## Searching crystals that contain antimony for a target band gap

The task is to find, among 11 crystals that contain antimony, a crystal whose band gap is 1.9 eV within 0.1 eV. Each candidate is calculated in turn with PBEsol, using Quantum ESPRESSO 7.5. All calculations start from structures that had been relaxed with PBE. The table below lists the mean atomic mass of every candidate, known beforehand.

```
candidate    structure  mean atomic mass (u)
Ga2In2SbP3          Cm                 72.97
Sr2AlSbO6        Fm-3m                 42.00
TaSbO5            I4mm                 54.67
CaZrSi2Sb2        Imm2                 71.83
Ga4SbAs2N           Pm                 70.56
PbSb2O6          P-31m                 60.75
AlB4SbAs4           Cm                 49.17
B2SbP             P3m1                 43.59
SrPd2SbAs         I4mm                 99.43
TaNbSbAsO10       Amm2                 45.04
Cs4Sb3AsP2          Cm                103.38
```

For crystals that contain antimony, earlier results link mean atomic mass and band gap: where the mean atomic mass is higher, the band gap is mostly smaller. This trend guides the choice. The first candidate is Cs4Sb3AsP2, with a band gap of 0.4 eV. The value falls short of the target. A crystal with a lower mean atomic mass is next, CaZrSi2Sb2 with 71.83 u, and it gives 0.0 eV. Against the rule of thumb, CaZrSi2Sb2 moved the value away from the target. The mean atomic mass alone does not decide the outcome. Since the result falls short of the target, the next candidate should have a lower mean atomic mass. Sr2AlSbO6 is chosen (42.00 u), and 1.8 eV is obtained. This is the crystal sought. It was found after three runs.